The thickness of a film with (110) faces at which Sc3InN4 (P4/mmm) attains a prescribed electron affinity

The target is an electron affinity of 2.750 eV for Sc3InN4 (P4/mmm), with a tolerance of 0.010 eV. The thickness of a film with (110) faces is varied between runs, each calculated with PBEsol in VASP 6.6.1. At settings other than 4.5, 6.8, 9 and 11.3 Å, no runs could be done.

Starting at 9 Å, one obtains 2.957 eV. Being too high, the result calls for a change of setting whose direction is not yet known. The run at 6.8 Å gives 2.776 eV. The last step went in the right direction but not far enough. The next run is at 4.5 Å, further along, and gives 2.751 eV. With this value the tolerance is met, and the search is complete.